Calculations with PBEsol, performed in VASP 6.6.1, are used to locate the pressure at which TiTaGe2O6 (Fm-3m) has a mean nearest-neighbour distance of 2.08 Å, within 0.01 Å. Calculations are available only at the following settings: 0, 4, 8 and 16 GPa.

A first calculation at 16 GPa yields 2.06 Å. It is well established that pressure usually brings the atoms closer together. As the current result was too low, the setting 4 GPa was the sensible next choice, and it returned 2.10 Å. On a linear estimate from the last two runs, the target lies near 10.0 GPa. The nearest setting on offer is 8 GPa, with a result of 2.08 Å. With this result inside the tolerance, the search is complete after three runs.